## Screening crystals that contain silver by effective electron mass

Among 13 crystals that contain silver, we look for one with an effective electron mass of 0.16 mₑ, to within 0.03 mₑ. Candidates are calculated one after another with PBEsol in Quantum ESPRESSO.

The band gap of every candidate is already known from earlier calculations. The table lists these values.

| candidate | band gap (eV) |
|---|---|
| Cs2LiAgCl4 (P4mm) | 2.53 |
| LiIn2AgSe4 (I-4) | 0.76 |
| LiIn2AgTe4 (I-4) | 0.81 |
| LiTa2AgO6 (R32) | 1.96 |
| AgAu3Bi4O8 (Imm2) | 0.96 |
| LiIn2AgS4 (I-4) | 1.22 |
| Li2AgCl3 (Immm) | 2.50 |
| NaLi2AgH8N4 (C2) | 2.19 |
| AgIO3 (P6_3) | 2.03 |
| Cs2InAgF6 (Fm-3m) | 1.91 |
| BaAg2O2 (I4_1/amd) | 1.85 |
| Ta3AgO8 (Pmmn) | 1.50 |
| BaAg2S2 (P-3m1) | 0.85 |

The choice of candidate rests on a trend from earlier results for crystals that contain silver. Those with a larger band gap mostly show a larger effective electron mass. The first candidate is Cs2LiAgCl4, with an effective electron mass of 0.39 mₑ. Too high, so we move to a smaller band gap. For AgIO3, with 2.03 eV, the result is 0.91 mₑ. The step to AgIO3 went the wrong way, contrary to the rule of thumb. The band gap is only part of the picture. To bring the value down, the next candidate needs a smaller band gap. That is LiIn2AgSe4, with 0.76 eV, which gives 0.11 mₑ. Joining the last two results by a straight line gives a band gap of about 0.84 eV. Among those left, BaAg2S2, at 0.85 eV, is nearest. Its result is 0.15 mₑ. That meets the tolerance. The search ends here after four runs.